## Selecting crystals that contain chlorine by maximum zone-centre phonon frequency without LO shift

Among 15 crystals that contain chlorine, one with a maximum zone-centre phonon frequency without LO shift of 754.8 cm⁻¹ within 20.0 cm⁻¹ is sought. PET-OMAD-S calculations in UPET treat one candidate at a time.

Earlier calculations provide the bulk modulus for all candidates, as shown here.

\begin{tabular}{lr}
\hline
candidate & bulk modulus (GPa) \\
\hline
CsGeI2Cl (Pmmm) & 20.8 \\
Ba2Hf2SiCl5 (Immm) & 39.0 \\
Ba2CuClO2 (R-3m) & 43.8 \\
InCl (Cmcm) & 21.6 \\
Ca6As2Br3Cl3 (P-4m2) & 38.9 \\
MgCl2 (Pnnm) & 32.5 \\
KCdCl3 (cubic perovskite) & 34.1 \\
Cd4CCl4 (I4/mmm) & 70.9 \\
Pt2NCl (P-4m2) & 139.4 \\
Cs2InTlCl6 (P4/mmm) & 23.3 \\
CuRh2N2Cl2 (R3m) & 120.5 \\
K5Br2Cl3 (R-3m) & 17.7 \\
Cs5Br4Cl (I4/m) & 12.9 \\
CaClF (P4/nmm) & 58.1 \\
Ag3BrCl2 (I4/mmm) & 54.0 \\
\hline
\end{tabular}

Earlier results for crystals that contain chlorine show that those with a higher bulk modulus mostly have a higher maximum zone-centre phonon frequency without LO shift. This trend guides the choice of candidates, and it applies only to crystals that contain chlorine.

The first candidate is Cs5Br4Cl, with a maximum zone-centre phonon frequency without LO shift of 100.0 cm⁻¹.

This is too low, so a crystal with a higher bulk modulus is next: CuRh2N2Cl2, with 120.5 GPa. It gives 688.1 cm⁻¹.

The last two results, joined by a straight line, point to a bulk modulus of about 132.7 GPa. Of the remaining crystals, Pt2NCl (139.4 GPa) is nearest, with 743.6 cm⁻¹.

This crystal is the one that was looked for. No further candidates are checked.